**Searching films with (11-20) faces for a target ionisation energy**

We searched 12 films with (11-20) faces for an ionisation energy of 4.67 eV (tolerance 0.04 eV), calculating one candidate after another with r2SCAN in GPAW 26.7.0.

Previous calculations provide the band gap for every candidate, listed below.

```
candidate          crystal structure             film  band gap (eV)
CdTe(11-20)                 wurtzite            9.2 Å            2.1
GaAlAs2(11-20)                  P3m1           16.0 Å            1.5
MgCdSe2(11-20)                  R-3m            3.9 Å            1.7
NaInSe2(11-20)                  R-3m            9.9 Å            1.4
ZnHgTeSe(11-20)                 P3m1            4.3 Å            2.3
Sn3Te2Se(11-20)                P-3m1            8.7 Å            0.8
HgCdTe2(11-20)                  P3m1           11.5 Å            1.3
Si3Ge2Sn(11-20)                 P3m1  4.0 Å, H-capped            2.3
B2PN(11-20)                      R3m            8.7 Å            0.6
InAs(11-20)                 wurtzite            6.4 Å            1.3
GaIn2Sb2As(11-20)               P3m1            8.8 Å            1.0
Cd2HgS3(11-20)                  P3m1            6.2 Å            1.7
```

Among earlier results for films with (11-20) faces, those with a larger band gap mostly have a higher ionisation energy, which guides the choice here.

1. For InAs(11-20), the first candidate, the ionisation energy is 5.45 eV.
2. That is too high, so next is a crystal with a smaller band gap: Sn3Te2Se(11-20), at 0.8 eV. It gives 4.69 eV.

So this is the one, and the search is complete after two runs.